**Share of Pb replaced by Sn as a handle on the band gap of CsPbBr3 (cubic perovskite)**

The task is to find the share of Pb replaced by Sn that brings the band gap of CsPbBr3 (cubic perovskite) to 1.04 eV, within 0.06 eV, using PBEsol in GPAW. Before guessing, remember that the setting can only be 0, 25, 50, 75 and 100 %, because those are the runs we are able to do.

At 100 %, the first calculation comes out at 0.19 eV. Because the first run used an extreme setting and undershot, every remaining candidate lies on the same side. Next up is 75 %, and it comes out at 0.45 eV. If the change were linear, the target would be at about 18 %. Nearest to that is 25 %, and the run there gives 1.02 eV. So we are within the tolerance of the target and can stop here.